This section determines the pressure at which RuO2 (rutile) has a phonon-limited resistivity at 300 K of 37.35 μΩ cm, within 0.10 μΩ cm, using PBEsol in the unnamed code. Calculations can only be run at 0, 1.5, 3 and 6 GPa.

A first run at 0 GPa results in 39.65 μΩ cm. A value that is too high, from a first run at an extreme setting, leaves settings on one side only. Next in line was 3 GPa, which gave 38.37 μΩ cm. According to a straight line through the last two runs, about 5.4 GPa should meet the target. The run at 6 GPa, the closest setting, gives 37.40 μΩ cm. The target of 37.35 μΩ cm is met within the tolerance, and no further runs are needed.